Tuning the mean nearest-neighbour distance of CsBa2AsBr2 (P-6m2) through the biaxial strain in the (0001) plane

At which biaxial strain in the (0001) plane does the mean nearest-neighbour distance of CsBa2AsBr2 (P-6m2) come to 3.444 Å, within 0.002 Å? This is answered with calculations using PBE in VASP. The choice is limited to -1.5, -0.75, 0, +0.75 and +1.5 %, because runs were possible only at these settings.

A first run at 0 % results in 3.455 Å. Up to this point the value was too high. It is known that stretching a crystal usually moves its atoms apart, so the search moved to -1.5 % and obtained 3.432 Å. A linear estimate from the last two runs puts the target at about -0.72 %, so the next run is at -0.75 %, the nearest setting available. It gives 3.443 Å. The result lies close enough to 3.444 Å to count as a match, and the search stopped here.